From a set of 14 crystals that contain mercury, a crystal with a band gap of 0.848 eV, within 0.060 eV, is to be found by successive LDA calculations with GPAW. The geometries used here were obtained from an earlier relaxation with r2SCAN. The following table gives the mean atomic mass of each candidate, which is known in advance.

```
candidate     structure  mean atomic mass (u)
CsHg4As3         P4/mmm                145.00
MgZn2Hg2S5         Imm2                 71.65
Na2HgSnTe2S2       Fmm2                 85.58
Zn3HgS4           P-43m                 65.62
Hg3P2             Pn-3m                132.74
HgSe             P3_121                139.78
Cu2HgSnS4         I-42m                 71.83
Zn2BeHg3Se6          Cm                101.28
Zn5HgSe2S4         P3m1                 67.81
Mg2ZnHgS4         I-42m                 55.35
InHgPt             P3m1                170.16
ZnCdHgS3             C2                 79.09
Rb4ZnHgCl8           Pm                 63.67
Zn3HgSeS3           R3m                 71.49
```

For crystals that contain mercury, it is known from earlier results that the band gap is mostly smaller where the mean atomic mass is higher. This relation is applied when candidates are chosen.

The search begins with ZnCdHgS3, for which a band gap of 0.686 eV is calculated. A lower mean atomic mass is sought next because the value is too low, and Cu2HgSnS4, with a mean atomic mass of 71.83 u, gives 0.000 eV. This result for Cu2HgSnS4 runs counter to the rule of thumb, so the mean atomic mass cannot be the sole determining factor. The search continues with the remaining candidates. As the result is too low, Mg2ZnHgS4 is calculated next, its mean atomic mass of 55.35 u being lower. It yields 1.534 eV. Taking a straight line through the preceding two results, a mean atomic mass near 62.72 u is predicted. Among the remaining crystals, Rb4ZnHgCl8 (63.67 u) is nearest and yields 2.922 eV. For Rb4ZnHgCl8, the deviation from the target increases rather than decreases, which shows that the mean atomic mass is not all that matters. The search proceeds. A higher mean atomic mass is sought next because the value is too high, and MgZn2Hg2S5, with a mean atomic mass of 71.65 u, gives 0.868 eV. This crystal is therefore the one sought, and the search was ended after five runs.